## Searching films that contain antimony for a target electron affinity

This search asks which of 11 films that contain antimony has an electron affinity of 3.8 eV to within 0.1 eV. Candidates are calculated one by one with LDA, using GPAW. The crystal structures were relaxed beforehand with r2SCAN.

Here are the band gaps of the candidates, from calculations done before.

| candidate | crystal structure | film | band gap (eV) |
|---|---|---|---|
| InAlSb2(11-20) | P3m1 | 8.9 Å | 1.0 |
| BSbO4(100) | I-4 | 9.6 Å | 2.5 |
| Ga2BSbAs2(11-20) | P3m1 | 9.7 Å | 0.6 |
| Li2InSbSe4(100) | I-4m2 | 8.4 Å | 0.2 |
| AlGa2Sb2As(11-20) | P3m1 | 8.5 Å | 0.8 |
| Al2InSb3(010) | Imm2 | 20.0 Å | 0.6 |
| Al3SbAs2(110) | – | 12 Å, Sb at the surface | 0.5 |
| Al2GaSb3(11-20) | P3m1 | 8.7 Å | 0.7 |
| KSbS2(001) | C2/c | 14.6 Å | 1.2 |
| AlIn2Sb3(11-20) | P3m1 | 4.5 Å | 1.2 |
| AlGaSbAs(11-20) | R3m | 8.3 Å | 0.9 |

Earlier results for films that contain antimony show that those with a larger band gap mostly have a smaller electron affinity. This guides the choice of candidates.

The first candidate is Al2GaSb3(11-20), and its electron affinity comes out as 4.3 eV. This is too high, so we go to a crystal with a larger band gap: KSbS2(001), whose band gap is 1.2 eV. It gives 3.7 eV. So this is the crystal that matches the target of 3.8 eV, and the search ends.